The minimum direct gap of 11 crystals that contain aluminium is computed candidate by candidate at the LDA level in GPAW 26.7.0 until a value of 0.458 eV within 0.090 eV is obtained.

The mean nearest-neighbour distance of each candidate, as known from earlier calculations, is listed in the following table.

```
candidate,structure,mean nearest-neighbour distance (Å)
Mg2AlCuSe4,I-42m,2.4257
AlGa3Sb4,P-4m2,2.6216
TiAl2Ru,F-43m,2.6191
ScAl2GaN4,P3m1,1.9193
Y2AlInN4,P3m1,2.0635
LuMgAlO4,I4mm,1.8454
AlB3As2N2,Pmm2,1.6168
Al2InSb2As,Imm2,2.5843
AlGa3P4,I-42m,2.3511
KAlO2,Fd-3m,2.1151
Al2GaP3,Imm2,2.3522
```

Candidates are selected on the basis that, for crystals that contain aluminium, earlier results mostly link a larger mean nearest-neighbour distance with a smaller minimum direct gap. The first candidate, Mg2AlCuSe4, yields a minimum direct gap of 1.459 eV. Since this result is too high, a crystal with a larger mean nearest-neighbour distance is selected next: TiAl2Ru, with 2.6191 Å, which gives 0.498 eV. This result is within the tolerance, so this crystal was identified as the one sought.